The question here is at which thickness of a film with (110) faces the density of states near the Fermi level of ZrRu (CsCl type) reaches 0.679 states/eV per atom, within 0.010 states/eV per atom, and calculations with PBE in FLEUR are used to answer it. Before these calculations were made, the structures had been relaxed with a different method, PBEsol. The calculations, however, can be carried out only at the settings 6.9, 9.1, 11.4 and 13.7 Å, and the answer must therefore be sought among these values.

The search opens with a run at 9.1 Å, which gives 0.742 states/eV per atom. The value so far lies above the target, but one run alone does not reveal the direction in which to move, so a second is made at 13.7 Å, giving 0.618 states/eV per atom.

The target thus lies between the results at 9.1 Å and 13.7 Å, so the next run is made at 11.4 Å, between the two. It gives 0.677 states/eV per atom. That is close enough to 0.679 states/eV per atom, so no further run is needed.